For WMo2C3 (P-6m2), the transverse strain depends on the strain along [1-100] under uniaxial stress. Runs with r2SCAN in VASP are used to find where it equals 0.46 %, within 0.04 %. Runs are possible at -2, -1, +1 and +2 % and at no other setting.

A first calculation at +1 % gives -0.20 %. At this stage the value is too low. Because a crystal that is stretched in one direction usually shrinks across it, the search moves to -2 %. The result is 0.44 %. At -2 %, the value of 0.44 % lies within the tolerance. The search ends after two runs.